This entry determines, by calculations with PBEsol in ABINIT 10.8.3, the pressure that brings the volume per atom of KBr (CsCl type) to 23.8 Å³ within 0.3 Å³. Only the settings 0, 2, 4 and 8 GPa may be used for the runs.

A first run at 0 GPa gives 30.4 Å³. The search has so far produced a value that is too high. Because pressure lowers the volume per atom, it proceeds to 4 GPa, where the result is 26.2 Å³. From the last two runs, a linear estimate puts the target at about 6.3 GPa. At 8 GPa, the nearest setting to this, the result is 23.9 Å³. The result meets the target within the tolerance, and the search stops here, after three runs.